## Searching crystals that contain arsenic for a given Young's modulus

I searched 16 crystals that contain arsenic for a Young's modulus of 43.72 GPa, with a tolerance of 2.00 GPa, calculating one candidate at a time with SevenNet-0 in SevenNet.

Earlier calculations give the formation energy of each candidate, listed in the table below.

| candidate | formation energy (eV/atom) |
|---|---|
| AlInBiAs (Pm) | -0.12 |
| Ga2AsP (R3m) | -0.38 |
| Al2In3BAs6 (Cm) | -0.15 |
| In4Sb2AsP (Pc) | -0.14 |
| Ta3Nb3As2P4 (Pmm2) | -0.79 |
| Al2In2SbAs3 (R3m) | -0.28 |
| In4BiAs3 (P-43m) | -0.14 |
| LaY4As5 (R-3m) | -1.55 |
| Al3SbAsP (Cm) | -0.42 |
| Ga5Sb4As (Imm2) | -0.17 |
| GaInSbAs (I2_12_12_1) | -0.19 |
| Al2In3As2P3 (Cm) | -0.36 |
| Al2Ga4As3P3 (Cm) | -0.45 |
| Ga6Sb2AsP3 (Pm) | -0.28 |
| Al2Ga3Sb2As3 (I-4m2) | -0.29 |
| ScGaInAs3 (P3m1) | -0.50 |

I chose the next candidate using a trend from earlier results: for crystals that contain arsenic, a higher formation energy mostly means a lower Young's modulus.

The first candidate is Al2Ga4As3P3, and its Young's modulus comes out as 81.13 GPa. With the value too high, the next candidate is AlInBiAs, with a higher formation energy (-0.12 eV/atom). It yields 34.16 GPa. A straight line through the last two results puts the target at a formation energy of about -0.19 eV/atom. Of the candidates left, GaInSbAs comes nearest with -0.19 eV/atom, and it gives 43.57 GPa. This crystal is the one I was searching for.